## A target density among crystals of two elements

Which of 17 crystals of two elements has a density of 6.16 g/cm³, within 0.50 g/cm³? The density is calculated for one candidate at a time, with PBEsol+D3 in GPAW 26.7.0.

For all candidates, the mean atomic mass is known in advance. The values are as follows.

```
candidate	structure	mean atomic mass (u)
Au3Pd	Cu3Au type	174.33
Nb3Sn	Pm-3n	99.36
CuO	P4/mmm	39.77
PbTe	rock salt	167.40
BP	zinc blende	20.89
Ag3Au	Cu3Au type	130.15
TiTe2	CdI2 type	101.02
AlRu	CsCl type	64.03
Fe2Ge	P6/mmm	61.44
WSi2	I4/mmm	80.00
TiAu	WC type	122.42
WC	WC type	97.93
Ta3Ru	Fm-3m	160.98
WB2	P6/mmm	68.49
KI	rock salt	83.00
MgSi	P4/mmm	26.20
CdO2	CdI2 type	48.14
```

Earlier results for crystals of two elements show that those with a higher mean atomic mass mostly have a higher density. This trend guided the choice of candidates.

1. TiAu is calculated first. Its density comes out as 12.81 g/cm³.
2. This is too high. A crystal with a lower mean atomic mass is next. This is Fe2Ge, with a mean atomic mass of 61.44 u. It gives 8.47 g/cm³.
3. A straight line through the two latest results points to a mean atomic mass near 28.98 u. MgSi has a mean atomic mass of 26.20 u, the closest among those left. The result is 2.64 g/cm³.
4. A straight line through the last two results puts the target at a mean atomic mass of about 47.48 u. Of the remaining candidates, CdO2 comes nearest, with 48.14 u. It gives 6.99 g/cm³.
5. The last two results define a straight line. It reaches the target near a mean atomic mass of 43.95 u. CuO, with 39.77 u, is closest. It yields 6.18 g/cm³.

This crystal is therefore the one sought.